I ran PBE in VASP 6.6.1 to find the strain along [100] under uniaxial stress at which Y2ZrCdO6 (P2_1/c) reaches a mean nearest-neighbour distance of 2.1492 Å. The tolerance was 0.0008 Å. I can only run it at -3, -1.5, 0, +1.5 and +3 %.

The first run, at +1.5 %, gives 2.1623 Å.
Right now the value is too high. Since stretching a crystal usually moves its atoms apart, I moved to −1.5 %. The value there is 2.1539 Å.
From the last two runs, a linear estimate gives about −3.2 %. The closest available choice is −3 %. The result there is 2.1492 Å.
This one is within the tolerance. The search is finished.